Calculations with PBEsol in GPAW 26.7.0 were used to find the share of Al replaced by In giving AlP (zinc blende) a Debye temperature of 440.7 K, within 10.0 K. Only the settings 0, 25, 50, 75 and 100 % were available for the runs.

The search began at 100 %, which gave 296.0 K. With the first run already at the end of the available settings and its result too low, only one side was left to search. The run at 75 % followed and gave 329.9 K. This moved toward the target without reaching it, so the search went further, to 50 %, which gave 375.3 K. A linear estimate from the last two runs put the target at about 14 %. The run was made at 25 %, the nearest available, and gave 437.7 K. With this the target was reached within the tolerance. The search took four runs in total.